### Finding the biaxial strain in the (001) plane that gives PtRhO4 (Pmmm) the wanted volume per atom

What we want is the biaxial strain in the (001) plane at which PtRhO4 (Pmmm) has a volume per atom of 11.089 Å³, give or take 0.040 Å³. To find it, we run PBE calculations in Quantum ESPRESSO 7.5. Before guessing, remember that the setting can only be -2.4, -1.2, 0, +1.2 and +2.4 %, because those are the runs we are able to do.

Starting with 0 %, the result is 10.982 Å³.

We are too low at this point. The physics helps here: stretching a crystal usually gives it more volume. So we move to +1.2 %, and that gives 11.172 Å³. Here the target, 11.089 Å³, is bracketed by 0 % and +1.2 %, and there is nothing available in between. Neither result is close enough. +1.2 % comes nearest, at 11.172 Å³. Interpolating linearly, the target would sit at roughly +0.7 %.